This search covers 12 crystals of space group R3m. The target density is 2.2 g/cm³, within 0.2 g/cm³. Candidates are calculated one after the other with r2SCAN+rVV10 in the unnamed code.

The table gives the known mean atomic mass of each candidate.

```
candidate    mean atomic mass (u)
BP                             21
CdZnS2                         60
SiPbAs2                        96
Pb2TeSe                       155
Al3GaInSb5                     87
Y2ScGaN4                       44
BaCaNCl                        57
Nb4WCN4                        62
Li2HN                           7
Ga2TeSe2                       85
Si4Ge4Sn3C3                    57
GeSb2Te4                      118
```

Earlier data on crystals of space group R3m: mean atomic mass and density mostly rise together. So a higher mean atomic mass points to a higher density. This guides the selection. The first candidate, Nb4WCN4, gives 9.7 g/cm³. Above the target. Next candidate: BP, with a lower mean atomic mass of 21 u. Result: 2.1 g/cm³. This crystal is the one sought. The search ends.